**Which of the crystals of space group Cm has the wanted band gap?**

The search covers 10 crystals of space group Cm, looking for a band gap of 0.48 eV within 0.04 eV. I calculated the band gap for one candidate at a time, with optB88-vdW in CP2K. The structures were not relaxed with the same method. That step had been done with r2SCAN+rVV10 beforehand.

Before starting, we already had the mean atomic mass for all candidates, given in the following table.

```
candidate	mean atomic mass (u)
Nb4Te5S3	92
W4Te5Se3	134
W4TeSe7	118
WMoTeSe3	107
W2Te3Se	138
Ge2Sb4Te7Se	115
Ta4Te5S3	121
W4Te5S3	122
W2Mo2Te5Se2S	116
WMo3Te5S3	100
```

A helpful pattern from earlier work on crystals of space group Cm is that those with a higher mean atomic mass mostly have a larger band gap. We can use that to decide which candidate to try.

For the first run I took W4Te5Se3, and the result is 0.89 eV. This is more than the target, which points toward a lower mean atomic mass. W4TeSe7, with 118 u, gives 0.96 eV. This time the rule of thumb failed: W4TeSe7 ended up further from the target. Clearly there is more to it than the mean atomic mass, but the search continues. To come down, the next choice is WMo3Te5S3, whose mean atomic mass of 100 u is lower. It gives 0.47 eV. This is close enough to the target of 0.48 eV, so the search ends here, after three runs.